To find out at which biaxial strain in the (110) plane the density of AlPtMo6 (Pm-3) equals 10.804 g/cm³ to within 0.020 g/cm³, a series of PBEsol calculations was run in VASP. Only the settings -1.6, -0.8, 0, +0.8 and +1.6 % were available for the runs.

The first run, at -0.8 %, gives 11.071 g/cm³.

It is known that stretching a crystal usually lowers its density. As the current value was too high, this pointed towards +0.8 %, and that run returned 10.868 g/cm³.

The last two runs give a straight line that meets the target at roughly +1.30 %, and the run at the closest available setting, +1.6 %, gives 10.769 g/cm³.

Neither +0.8 % nor +1.6 % meets the tolerance, although the target of 10.804 g/cm³ lies between their results and the two settings are neighbours. The closest result is 10.769 g/cm³, from +1.6 %. Drawing a straight line between both results gives about +1.32 % for the target.